## A search over crystals that contain palladium for a target mean nearest-neighbour distance

Among 11 crystals that contain palladium, which one has a mean nearest-neighbour distance close to 2.3453 Å? We accept anything within 0.0100 Å. Each run is a PBEsol calculation in VASP.

Each candidate comes with a known mean atomic mass. The table shows these values.

```json
[
  {"candidate": "Pd5Pt3W4 (C2)", "mean atomic mass (u)": 154.4},
  {"candidate": "AgAuPd2 (Heusler)", "mean atomic mass (u)": 129.4},
  {"candidate": "Co7PdSi4 (Pmm2)", "mean atomic mass (u)": 52.6},
  {"candidate": "HgPd2Te3 (P-3m1)", "mean atomic mass (u)": 132.7},
  {"candidate": "InCu2Pd2SnBi2 (P3m1)", "mean atomic mass (u)": 123.9},
  {"candidate": "CoNi2PdGe4 (Pm)", "mean atomic mass (u)": 71.7},
  {"candidate": "Pd2Pt4Si2Ge (Immm)", "mean atomic mass (u)": 124.7},
  {"candidate": "Pd8SiPb3 (P-6m2)", "mean atomic mass (u)": 125.1},
  {"candidate": "CoPd (WC type)", "mean atomic mass (u)": 82.7},
  {"candidate": "HfCoPdSi2 (I-4m2)", "mean atomic mass (u)": 80.0},
  {"candidate": "Nb2PdPtSi2 (Pmn2_1)", "mean atomic mass (u)": 90.6}
]
```

Earlier results for crystals that contain palladium show a trend. Those with a higher mean atomic mass mostly have a larger mean nearest-neighbour distance. We use this to guide the choice. The search begins with AgAuPd2. Its mean nearest-neighbour distance is 2.7319 Å. Too high. We move to Co7PdSi4, whose mean atomic mass is lower at 52.6 u. That gives 2.2972 Å. Draw a straight line through the last two results. It puts the target at a mean atomic mass of about 61.1 u. Of the crystals left, CoNi2PdGe4 comes nearest, at 71.7 u. It gives 2.3491 Å. This meets 2.3453 Å within the tolerance. So the search has found its crystal.